The search covers 10 crystals of space group Cm, looking for a formation energy of -2.4265 eV/atom with a tolerance of 0.1000 eV/atom. Each candidate is calculated separately with PBEsol in SIESTA 5.4.2. The table below lists the volume per atom of every candidate, taken from earlier calculations.

| candidate | volume per atom (Å³) |
|---|---|
| Cd2CuGeO4 | 13.92 |
| AlGa3O6 | 10.44 |
| LuTa2AlSe8 | 25.81 |
| InB4Sb5 | 20.76 |
| TaNb2Al7Cu2 | 15.22 |
| MgSnO3 | 11.34 |
| AlGa3AsPN2 | 15.82 |
| Ge3Sn5C2 | 23.24 |
| Hf2SnPb3O9 | 14.08 |
| Ge4SnTe5 | 27.99 |

For crystals of space group Cm, earlier results link a larger volume per atom with a higher formation energy in most cases, which indicates where to look next. First, Ge4SnTe5 is calculated, giving a formation energy of -0.1445 eV/atom. The next candidate, Hf2SnPb3O9, has a smaller volume per atom of 14.08 Å³, chosen because the last result was too high. Its result is -2.3611 eV/atom. This crystal is the one sought, which ends the search after two runs.